The density across crystals that contain arsenic: locating a target value

Objective: one of 12 crystals that contain arsenic with a density of 5.218 g/cm³, to within 0.100 g/cm³. Method: PBEsol in VASP, one candidate per run. The candidates and their known mean atomic mass:

<table>
<tr><th>candidate</th><th>structure</th><th>mean atomic mass (u)</th></tr>
<tr><td>HgSbAs</td><td>R3m</td><td>132</td></tr>
<tr><td>Sc2AlGa4InAs8</td><td>Pm</td><td>69</td></tr>
<tr><td>Al2Ga3InAs4P2</td><td>Pm</td><td>62</td></tr>
<tr><td>GaIn2As3</td><td>Cc</td><td>87</td></tr>
<tr><td>Li2AuAsTe4</td><td>P-42m</td><td>100</td></tr>
<tr><td>Al8As5P3</td><td>Pm</td><td>43</td></tr>
<tr><td>AlGaIn2Sb2As2</td><td>Pm</td><td>90</td></tr>
<tr><td>Sr2TlAsCl2</td><td>P-6m2</td><td>88</td></tr>
<tr><td>Al2B2Sb2AsP</td><td>R3m</td><td>53</td></tr>
<tr><td>Y4BiAs3</td><td>Pm-3m</td><td>99</td></tr>
<tr><td>ScAs</td><td>zinc blende</td><td>60</td></tr>
<tr><td>AlGa2In3As6</td><td>C2</td><td>80</td></tr>
</table>

Candidates are ordered using a trend found earlier for crystals that contain arsenic, in which a higher mean atomic mass mostly goes with a higher density.

Initial candidate: Al2B2Sb2AsP, with 4.413 g/cm³.

The result is too low. Next is a crystal with a higher mean atomic mass: Sc2AlGa4InAs8, with 69 u. It gives 4.649 g/cm³.

A linear estimate in mean atomic mass gives about 108 u. The best match left is Li2AuAsTe4 (100 u), with 5.600 g/cm³.

The last two points, taken as linear, give a mean atomic mass of about 88 u for the target. The nearest remaining candidate, Sr2TlAsCl2 with 88 u, gives 4.678 g/cm³.

From a linear fit to the last two results, the target corresponds to a mean atomic mass near 95 u. Y4BiAs3, at 99 u, is calculated next: 6.436 g/cm³.

A straight line through the last two results places the target at a mean atomic mass of about 91 u. The closest remaining candidate is AlGaIn2Sb2As2 (90 u), which gives 5.228 g/cm³.

This is the crystal that was sought, and the search ends.